**Finding the pressure that gives K3NaS2O8 (P-3m1) its wanted electronic permittivity**

For K3NaS2O8 (P-3m1), we search for the pressure that brings the electronic permittivity to 2.49, within 0.01. Each run uses PBEsol in VASP. The available runs use 0, 2.5, 5, 7.5 and 10 GPa, and nothing lies in between.

At 0 GPa, the first calculation yields 2.37. The search starts at the end of the available range, but the value there is too low. As a result, every remaining candidate lies on one side, and 5 GPa comes next. It yields 2.49. This meets the target of 2.49 within the tolerance, after two runs in total.